Strain along [100] under uniaxial stress required for a target mean nearest-neighbour distance in GaRu2Bi (P2_1)

We want to find the strain along [100] under uniaxial stress that brings the mean nearest-neighbour distance of GaRu2Bi (P2_1) to 2.5653 Å, within 0.0006 Å. The mean nearest-neighbour distance is calculated with PET-OMAD-S, using UPET. The available settings are limited to -1.5, -0.75, 0, +0.75 and +1.5 %, and no runs are possible between or beyond them.

A first run at 0 % gives 2.5684 Å. The value so far is too high. Since stretching a crystal usually moves its atoms apart, the next run moves to -0.75 %, which gives 2.5651 Å.

That is within the accepted range of the target, so the search finishes here. Interpolation between the runs puts the exact value of 2.5653 Å at about -0.705 %.